The task is to find, among 11 crystals that contain caesium, a crystal whose band gap is 3.5 eV within 0.2 eV. Calculations with mBJ in VASP treat one candidate after another. The structures used here had first been relaxed with PBEsol. The candidates and their known mean atomic masses are as follows.

```
candidate	structure	mean atomic mass (u)
CsNaF2	P4/mmm	48
Cs2ZnS2O6	R-3m	45
CsK3S6	Cm	44
CsRbAu2O4	Amm2	85
CsNaSeO4	P-3m1	43
Cs2O	R-3m	94
CsAu	CsCl type	165
CsRbSn2Pb2O7	P3	76
CsAgO	I4/mmm	86
Cs2SnI6	Fm-3m	127
CsK2La3S6	C2/m	68
```

Among crystals that contain caesium, a higher mean atomic mass has mostly gone with a smaller band gap in earlier results, and the search uses this.

1. Starting with Cs2O, we obtain a band gap of 2.9 eV.
2. The result is below the target. We turn to CsRbAu2O4, whose mean atomic mass is lower at 85 u, and obtain 2.8 eV.
3. The calculation for CsRbAu2O4 moved away from the target. The mean atomic mass is therefore not the only guide, but the search goes on. Since the value falls short of the target, CsK2La3S6 follows, with a lower mean atomic mass of 68 u. It yields 3.6 eV.

Its value matches the target of 3.5 eV within the tolerance, so this is the crystal the search looked for.